The question was at which share of Te replaced by As the lattice parameter c of PdPtTe2 (R3m) comes to 20.346 Å, within 0.020 Å. I answered it by calculations with rev-vdW-DF2 in CP2K 2026.2. Please keep in mind that the runs are restricted to 0, 7.14, 12.5 and 25 %.

The first run, at 25 %, gave 20.015 Å. 12.5 % was tried next, because the first run, made at the end of the range of settings, gave a value that was too low and left candidates on one side only. It gave 20.246 Å. A linear estimate from the last two runs places the target at about 7.1 %. I ran the nearest available setting, 7.14 %, and obtained 20.259 Å. The last step went the right way but not far enough, so I went further, to 0 %. It gave 20.332 Å. With this result the target is met within the tolerance, after four runs.